Among 10 crystals that contain arsenic, which reaches a minimum direct gap of 0.461 eV to within 0.060 eV? Calculations with ABINIT 10.8.3 at the WC level, one crystal at a time, decide it. Prior to these runs, each structure was relaxed with PBEsol.

Candidates and their mean atomic mass, known beforehand:

| candidate | structure | mean atomic mass (u) |
|---|---|---|
| Mg3AsH3 | Pm-3m | 21.6 |
| Al4AsP3 | P3m1 | 34.5 |
| AlGaAsP | Pmm2 | 50.7 |
| MgSiAs2 | I-42d | 50.6 |
| AlGa3As2P2 | Cm | 56.0 |
| AlInAs2 | P-4m2 | 72.9 |
| BaLiAs | P-6m2 | 73.1 |
| Al2SbAs | R3m | 62.7 |
| Al4Sb3As | P3m1 | 68.5 |
| Al3Sb2As | P3m1 | 66.6 |

Among crystals that contain arsenic, a higher mean atomic mass has mostly gone with a smaller minimum direct gap in earlier results. The choice follows this. Starting with AlInAs2, the minimum direct gap comes out as 0.597 eV. Too high. Next is BaLiAs, with the higher mean atomic mass of 73.1 u, giving 0.489 eV. This lies close enough to the target of 0.461 eV, which makes this crystal the answer.